# The formation energy of Zr2HfTiO8 (C222) as a function of the share of O replaced by S

We determine, through calculations with WC in SIESTA 5.4.2, the share of O replaced by S at which the formation energy of Zr2HfTiO8 (C222) equals −3.16 eV/atom within 0.10 eV/atom. Runs were possible at 0, 12.5, 50, 75 and 100 % and at no other settings, which limits the question to these points.

We begin at 75 %, which yields −1.78 eV/atom. The result lies above the target, and with only one run the direction is unknown, so a second run follows at 100 %, giving −1.49 eV/atom. The previous step moved away from the target, so we turn to 12.5 %, on the opposite side, which yields −3.09 eV/atom. This meets the target of −3.16 eV/atom within the tolerance, and the search stops.